**Finding the pressure that gives Na6CS (Pmmm) a chosen density**

This section determines the pressure that brings the density of Na6CS (Pmmm) to 1.44 g/cm³ within 0.01 g/cm³. The calculations use PBEsol in GPAW 26.7.0. The setting must come from the list 0, 1.5, 3 and 4.5 GPa, as these are the only values at which a run is possible.

The search opens with a run at 4.5 GPa. It yields 1.69 g/cm³. The value so far is too high. Since pressure raises the density, the next run moves to 1.5 GPa, which gives 1.53 g/cm³. From a linear estimate through the last two points, the target lies at about -0.2 GPa. At 0 GPa, the closest available setting, the calculation gives 1.44 g/cm³. The result is close enough to the target of 1.44 g/cm³, so no further run is needed.